Finding a target formation energy among crystals that contain tantalum

In this exercise I search 10 crystals that contain tantalum for a formation energy of -0.55 eV/atom, within 0.09 eV/atom, calculating one candidate at a time with PBE in SIESTA 5.4.2.

Below is the mean atomic mass of all candidates, known before the search.

```
candidate,mean atomic mass (u)
Ba3Hf2TaO9 (P4/mmm),72.93
TaNb2C3 (Immm),67.13
TiTaNb5N7 (Cm),56.53
TaBiO4 (Cmc2_1),75.65
TiTaNbRu9 (P4mm),102.61
TiTaNb2 (P4mm),103.66
TaAl (Cmmm),103.97
TiTaCoRu (P4mm),97.20
TaNb2P3 (I4/mmm),76.61
TaAs (I4_1md),127.94
```

To pick candidates, I rely on what earlier results show for crystals that contain tantalum: those with a higher mean atomic mass mostly have a higher formation energy.

1. I begin the search with TaNb2C3 and obtain -0.65 eV/atom.
2. I need a higher value, so I go to a crystal with a higher mean atomic mass. For Ba3Hf2TaO9, with 72.93 u, I get -3.38 eV/atom.
3. With Ba3Hf2TaO9 I am further from the target than before, against the rule of thumb. Mean atomic mass is not all that matters here, and I keep searching. Since the value is too low, I move to TaAs, whose mean atomic mass is higher at 127.94 u. The result is -0.49 eV/atom.

This is the crystal I was looking for, so the search ends after three runs.